This brief searches 14 films with (0001) faces for one whose surface energy is 0.4 J/m², to within 0.1 J/m². Each candidate is calculated in turn with PBE, using GPAW. Below, the mean nearest-neighbour distance of each candidate is given as found in earlier calculations.

```json
[
  {"candidate": "Pb(0001)", "crystal structure": "hcp", "film": "8.9 Å", "mean nearest-neighbour distance (Å)": 3.5061},
  {"candidate": "FeCo2(0001)", "crystal structure": "P-3m1", "film": "12.3 Å", "mean nearest-neighbour distance (Å)": 2.4989},
  {"candidate": "WPb2(0001)", "crystal structure": "P6_222", "film": "12.7 Å", "mean nearest-neighbour distance (Å)": 2.8914},
  {"candidate": "Re(0001)", "crystal structure": "P6_3/mmc", "film": "15.7 Å", "mean nearest-neighbour distance (Å)": 2.6949},
  {"candidate": "Cu(0001)", "crystal structure": "P6_3/mmc", "film": "6.3 Å", "mean nearest-neighbour distance (Å)": 2.5507},
  {"candidate": "NbGe2(0001)", "crystal structure": "P6_222", "film": "4.5 Å", "mean nearest-neighbour distance (Å)": 2.6414},
  {"candidate": "Co(0001)", "crystal structure": "P6_3/mmc", "film": "6.1 Å", "mean nearest-neighbour distance (Å)": 2.4537},
  {"candidate": "WSi2(0001)", "crystal structure": "P6_422", "film": "8.9 Å", "mean nearest-neighbour distance (Å)": 2.4994},
  {"candidate": "WMo3(0001)", "crystal structure": "R-3m", "film": "4.6 Å", "mean nearest-neighbour distance (Å)": 2.4788},
  {"candidate": "Pd(0001)", "crystal structure": "hcp", "film": "11.4 Å", "mean nearest-neighbour distance (Å)": 2.7654},
  {"candidate": "Ru3Re(0001)", "crystal structure": "P6_3/mmc", "film": "6.5 Å", "mean nearest-neighbour distance (Å)": 2.5964},
  {"candidate": "AlCo2Si2(0001)", "crystal structure": "P-3m1", "film": "13.9 Å", "mean nearest-neighbour distance (Å)": 2.3198},
  {"candidate": "TaGe2(0001)", "crystal structure": "P6_222", "film": "11.4 Å", "mean nearest-neighbour distance (Å)": 2.6173},
  {"candidate": "Al3Pt2(0001)", "crystal structure": "P-3m1", "film": "15.7 Å", "mean nearest-neighbour distance (Å)": 2.5548}
]
```

The choice here is guided by earlier results for films with (0001) faces: a larger mean nearest-neighbour distance mostly comes with a lower surface energy.

Calculating TaGe2(0001) first gives a surface energy of 1.7 J/m². This is too high, so a crystal with a larger mean nearest-neighbour distance is tried next: WPb2(0001), whose mean nearest-neighbour distance is 2.8914 Å. It gives 0.4 J/m². With this result, the search has found its crystal after two runs.